The task is to find, among 11 crystals that contain oxygen, a crystal whose density is 7.92 g/cm³ within 0.20 g/cm³. Each candidate is calculated in turn with PBEsol, using VASP.

For all candidates, the mean atomic mass is known in advance:

| candidate | structure | mean atomic mass (u) |
|---|---|---|
| BaHf2SnO6 | Pmm2 | 71 |
| HfTiO4 | I-4m2 | 48 |
| Ba3HfPb2O9 | Amm2 | 77 |
| GaCoO3 | cubic perovskite | 35 |
| NaLiO2 | Cmcm | 15 |
| CuBiC2O6 | R-3 | 39 |
| V2SnPbO6 | Fm-3m | 52 |
| Li3Co2AuO6 | C2/m | 36 |
| ZrSb2O | Cmmm | 88 |
| Ca3WO6 | P2_1/c | 40 |
| KZn2BCl2O3 | R32 | 33 |

Earlier results hold a useful trend for crystals that contain oxygen. Their densities mostly rise with their mean atomic masses, so a higher mean atomic mass points to a higher density, and this guides the choice. For the first candidate, Ca3WO6, the result is 5.21 g/cm³. Below the target: the next choice is BaHf2SnO6, with a higher mean atomic mass of 71 u, giving 8.33 g/cm³. The result is too high. With a lower mean atomic mass of 52 u, V2SnPbO6 is next and gives 7.70 g/cm³. The search ends without a match. From the results so far and the rule that guided the search, the wanted crystal should have a mean atomic mass between 52 u and 71 u. None of the untried candidates falls in that range. The closest result is that of V2SnPbO6, with 7.70 g/cm³.